The question here is which of 9 crystals that contain yttrium has an effective electron mass of 0.83 mₑ, within 0.03 mₑ. We calculate the effective electron mass for one candidate at a time, using LDA in CP2K. We took the structures as relaxed with PBEsol and did not relax them again.

We start from results that are already available. Earlier calculations give the following values of band gap for the candidates.

```
candidate,structure,band gap (eV)
YScIn2O6,R3,2.63
YSc4In2N7,Cm,0.75
Na5YSe2S2,P2_1,2.31
Y2Sc4GaInN8,Fmm2,0.59
YAlIn2N4,P3m1,0.83
LaYSc2O6,Pmn2_1,4.26
Y3AlGaN5,Cm,0.85
YAlInN3,Imm2,1.36
YScBi2O6,R3,2.32
```

For crystals that contain yttrium, earlier calculations show that the effective electron mass is mostly larger where the band gap is larger. We made use of this trend when choosing candidates.

Our first candidate, YAlIn2N4, gives an effective electron mass of 0.15 mₑ.

The result is below the target. We therefore pick YScIn2O6, whose band gap is larger at 2.63 eV, and obtain 0.33 mₑ.

The last result falls short, so we go to LaYSc2O6, where the band gap is larger (4.26 eV). The calculation gives 1.89 mₑ.

The search is stopped at this point. Taken together, the results and the search rule place the band gap of the wanted crystal between 2.63 eV and 4.26 eV, with 0.83 mₑ as the aim. No untried candidate has a band gap inside that interval. The nearest value we obtained was 0.33 mₑ, for YScIn2O6.